Task: among 16 crystals that contain indium, find one with a Debye temperature of 242.0 K to within 10.0 K. Candidates are calculated one after another with PET-MAD-S 1.6+D3(BJ) in UPET. From earlier calculations we already know the volume per atom for every candidate. Here they are:

```json
[
  {"candidate": "InAgTeSe", "structure": "I2_12_12_1", "volume per atom (Å³)": 30.266},
  {"candidate": "GaInAg2S4", "structure": "I-4", "volume per atom (Å³)": 22.633},
  {"candidate": "Al2InP2N", "structure": "P3m1", "volume per atom (Å³)": 18.372},
  {"candidate": "AlGaIn2Sb4", "structure": "I-42m", "volume per atom (Å³)": 31.485},
  {"candidate": "GaInAg2Te4", "structure": "I-4", "volume per atom (Å³)": 31.767},
  {"candidate": "AlGaIn2Sb4", "structure": "Pmm2", "volume per atom (Å³)": 31.486},
  {"candidate": "In2TeS", "structure": "Pmn2_1", "volume per atom (Å³)": 27.766},
  {"candidate": "In4SbP3", "structure": "Amm2", "volume per atom (Å³)": 27.449},
  {"candidate": "AlGaIn2As4", "structure": "Pmm2", "volume per atom (Å³)": 25.138},
  {"candidate": "In4AsP3", "structure": "Pm", "volume per atom (Å³)": 25.994},
  {"candidate": "AlGaIn2P4", "structure": "Pmm2", "volume per atom (Å³)": 22.591},
  {"candidate": "GaIn4As5", "structure": "Imm2", "volume per atom (Å³)": 26.826},
  {"candidate": "Ga3In3Sb2N4", "structure": "Cm", "volume per atom (Å³)": 17.627},
  {"candidate": "NbInF8", "structure": "Amm2", "volume per atom (Å³)": 12.316},
  {"candidate": "In4SbAs3", "structure": "Amm2", "volume per atom (Å³)": 29.515},
  {"candidate": "Sc4AlIn3N8", "structure": "Cm", "volume per atom (Å³)": 11.251}
]
```

Among crystals that contain indium, a larger volume per atom mostly goes with a lower Debye temperature in earlier results. We use that to guide the choice.

The first run is Sc4AlIn3N8, giving 700.0 K.

The last result is above the target, so the search moves to a larger volume per atom. GaInAg2Te4, with 31.767 Å³, gives 158.9 K.

A straight line through the last two results puts the target at a volume per atom of about 28.616 Å³. Of those left, In2TeS (27.766 Å³) is closest, and it gives 195.1 K.

Going by a linear estimate, the target sits at a volume per atom of about 22.582 Å³. We ran AlGaIn2P4 (22.591 Å³), the closest left, and got 356.7 K.

Drawing a straight line through the two latest points suggests a volume per atom near 26.264 Å³. So next is In4AsP3 (25.994 Å³): 268.7 K.

Linear estimate: a volume per atom of about 27.027 Å³. The nearest remaining candidate is GaIn4As5 at 26.826 Å³, which gives 246.6 K.

So this crystal is the one the search was after. Done after six runs.